**Finding the share of As replaced by Sb that gives AlTlAsP (P3m1) a target lattice parameter a**

To find the share of As replaced by Sb that brings the lattice parameter a of AlTlAsP (P3m1) to 4.1725 Å (within 0.0050 Å), I ran a series of PBEsol calculations with VASP. The choice is limited to 0, 25, 50, 75 and 100 %, so any answer has to be one of those.

The run at 100 % is the starting point, and it yields 4.1917 Å.

Too high on the first try, and that try was already at one end of the range. So the remaining candidates all lie on one side, and the next run uses 75 %, giving 4.1820 Å.

A linear estimate from the last two runs says about 51 %. So the next run is at 50 %, the nearest available, giving 4.1581 Å.

So the search finishes without a setting that works. The target 4.1725 Å lies between the values for the adjacent settings 50 % and 75 %, and neither is within tolerance. 75 % is the nearer of the two at 4.1820 Å. Drawing a straight line between them gives an estimate of about 65 %.